Question: which strain along [001] under uniaxial stress brings the mean nearest-neighbour distance of CuO (P4_2/mmc) to 1.9581 Å, within 0.0008 Å? We use LAK calculations in VASP to find out. You can run the calculation at -1.2, 0, +1.2 and +2.4 %, but at no other setting.

Run 1 is at 0 %. We get 1.9632 Å. With -1.2 % we get 1.9582 Å. We chose this setting because the last value was too high and stretching a crystal usually moves its atoms apart. The result is within the tolerance. The search is done.